Shear modulus of crystals of space group Pm that contain platinum: screening for a target value

One candidate at a time, PET-OMat-S calculations in UPET 0.3.1 are used to find which of 10 crystals of space group Pm that contain platinum reaches a shear modulus of 84.2 GPa, to within 2.0 GPa.

For reference, the volume per atom of each candidate, known from previous calculations, is tabulated here.

| candidate | volume per atom (Å³) |
|---|---|
| CoNiPdPt | 13.29 |
| Ni2PtRuSi2Ge2 | 14.21 |
| Pd3Pt3SiGe2 | 15.44 |
| NbNi2PtSi4 | 14.40 |
| Pt5RuSi5Ge | 14.86 |
| Ni2PtIrSi4 | 13.53 |
| Ni3PdPt2Si2 | 12.93 |
| Pd3Pt2RuSi3 | 14.63 |
| ZrNiPt2Ge4 | 17.08 |
| Ni3Pt3SiGe2 | 13.80 |

For crystals of space group Pm that contain platinum, a larger volume per atom has mostly been found together with a lower shear modulus in earlier results. The next candidate was selected on this basis.

The first candidate is Pd3Pt3SiGe2. Its shear modulus comes out as 38.6 GPa.

To raise the value, CoNiPdPt is calculated (volume per atom 13.29 Å³, smaller): 85.2 GPa.

With this result the search ends, since this crystal is the one being looked for.